The task is to find, among 16 crystals of three elements, one whose effective electron mass is 0.737 mₑ within 0.050 mₑ. Calculations use PBEsol in ABINIT, one crystal at a time. The band gap of each candidate, known from earlier calculations:

| candidate | structure | band gap (eV) |
|---|---|---|
| BaTiO3 | P4mm | 1.8 |
| ScBiO3 | R3c | 3.1 |
| Li2CN2 | I4/mmm | 3.7 |
| ScAl3N4 | P-43m | 3.2 |
| YInO3 | R32 | 2.6 |
| ScBO3 | R-3c | 4.3 |
| CaMg2Bi2 | P-3m1 | 0.5 |
| Al5As2P3 | R3m | 1.2 |
| ZrHf5N8 | R-3m | 0.8 |
| LiLuF4 | I4_1/a | 7.3 |
| Sc3GaN4 | Pm | 1.1 |
| MgTiO3 | R3c | 3.5 |
| MgZnSe2 | Cm | 1.8 |
| Zn2TeSe | P3m1 | 0.5 |
| Al4P3N | P-43m | 0.4 |
| Ga5InN6 | Cm | 1.2 |

Guide for crystals of three elements, from earlier results: a larger band gap mostly comes with a larger effective electron mass.

First: ScBO3, with an effective electron mass of 1.420 mₑ. That is too high, so a crystal with a smaller band gap is next: MgZnSe2, at 1.8 eV. It gives 0.141 mₑ. The last two results, on a straight line, call for a band gap near 3.0 eV. ScBiO3 comes closest with 3.1 eV and gives 0.727 mₑ. That matches the target of 0.737 mₑ, so this is the crystal sought. The search ends after three runs.